Here is a search problem. For TiCu (P4/nmm), at which biaxial strain in the (001) plane does the Fermi velocity come to 3.734 ×10⁵ m/s within 0.010 ×10⁵ m/s? The runs use PBEsol in the unnamed plane-wave code. The available settings are limited to 0, +1, +2 and +3 %.

At 0 %, the first calculation gives 3.913 ×10⁵ m/s.
We began at one end of the range and got a value above the target. The search can only continue in one direction now. Trying +1 % gives 3.833 ×10⁵ m/s.
From the last two results, a straight line suggests about +2.2 %. So we try +2 %, the nearest available setting. The result is 3.764 ×10⁵ m/s.
Since the last change went the right way but not far enough, the next setting is +3 %. It gives 3.716 ×10⁵ m/s.
The search ends without a match. The target of 3.734 ×10⁵ m/s falls between +2 % and +3 %, two neighbouring settings, and neither is close enough. The better of them is +3 %, at 3.716 ×10⁵ m/s. A straight line between their results crosses the target at about +2.6 %.